This section determines the share of F replaced by Br at which the volume per atom of NaF (rock salt) equals 17.36 Å³ to within 0.70 Å³, using PBEsol calculations in VASP 6.6.1. The available runs are restricted to 0, 25, 50, 75 and 100 %, and no intermediate settings can be computed.

Starting at 75 %, the calculation returns 23.56 Å³.

As the result is too high and its dependence on the setting is not yet known, a second run follows at 50 %, which yields 20.57 Å³.

A linear estimate from the last two runs gives about 23 %. Since 25 % is the nearest available setting, it is used next, yielding 16.94 Å³.

This value meets the target of 17.36 Å³ within the tolerance, and no further run is needed.